The question is at which biaxial strain in the (100) plane the density of ZrTi2TaSi4 (Pmmm) reaches 6.580 g/cm³, within 0.010 g/cm³. Calculations with PBEsol in VASP provide the answer. Calculations are available only at -3.6, -2.4, -1.2 and 0 %, so the search is confined to these settings.

Starting at 0 %, the calculation gives 6.505 g/cm³. Because stretching a crystal usually lowers its density, a result that is too low points to the side of the range where −1.2 % lies, and the run at that setting gave 6.586 g/cm³. That result falls within the tolerance, which brought the search to an end.